We search 15 crystals of space group Pm-3n for a mean nearest-neighbour distance of 2.54 Å, within 0.02 Å, calculating one candidate at a time with SevenNet-l3i5 in SevenNet 0.13.0.

For each candidate, the table gives the known mean atomic mass.

```
candidate,mean atomic mass (u)
Nb3Pt,118.4
V3As,56.9
ReW3,184.4
GaW3,155.3
MgO,20.2
Ta3Sn,165.4
V3Sn,67.9
VSi3,33.8
Cr3Ge,57.2
Nb3Sn,99.4
Mo3Si,79.0
VGe3,67.2
PtMo3,120.7
Nb3Sb,100.1
Nb3Al,76.4
```

For crystals of space group Pm-3n, earlier results link a higher mean atomic mass to a larger mean nearest-neighbour distance in most cases. We let this steer the search. For Ta3Sn, our first candidate, the mean nearest-neighbour distance is 2.74 Å. The value is too high. Next comes Nb3Pt, whose mean atomic mass of 118.4 u is lower, and it gives 2.68 Å. We need a lower value, so we choose Mo3Si, with a lower mean atomic mass of 79.0 u. Its result is 2.53 Å. With this crystal the search is complete after three runs, since it is the one we are looking for.